One by one, 13 crystals of space group R3m that contain oxygen are calculated with MACE-MPA-0 in MACE, with the goal of finding a density of 4.733 g/cm³ within 0.200 g/cm³.

Each candidate's mean atomic mass, known beforehand, appears in the table below.

| candidate | mean atomic mass (u) |
|---|---|
| GaAgSeO | 68 |
| SrHfCO | 74 |
| GaAgSO | 56 |
| YAsO3 | 42 |
| BaZrO2 | 65 |
| BaHfO2 | 87 |
| SrHfO2 | 75 |
| ScAlCdO4 | 35 |
| Ti3CO8 | 24 |
| NaCu3SO | 44 |
| MgSnO2 | 44 |
| Zr3Sn2Pb5O15 | 71 |
| Sc4ZnCdO8 | 35 |

The choice of candidates is guided by earlier results for crystals of space group R3m that contain oxygen, in which a higher mean atomic mass usually came with a higher density. The first candidate is SrHfO2, and its density comes out as 6.896 g/cm³. As the value is too high, the next candidate should have a lower mean atomic mass. For GaAgSO, with 56 u, the calculation gives 6.350 g/cm³. Being above the target, this result leads us to ScAlCdO4, which has a lower mean atomic mass of 35 u. The calculation returns 4.852 g/cm³. That crystal meets the target within the tolerance, so the search concludes here, having taken three runs.